The aim is to determine at which biaxial strain in the (100) plane the volume per atom of Ge9Sn (Imm2) reaches 23.2 Å³, within 0.1 Å³. This is addressed with calculations at the r2SCAN level in GPAW. Calculations are available only at -3, -2, -1 and 0 %.

A first calculation at 0 % yields 24.0 Å³. Because stretching a crystal usually gives it more volume, a value that is too high points to -1 % as the next setting. This run gives 23.6 Å³. A straight line through the last two runs reaches the target at about -2.0 %. The nearest available setting lies at -2 %, where the result is 23.2 Å³. This satisfies the tolerance. The search therefore ends, having required three runs in total.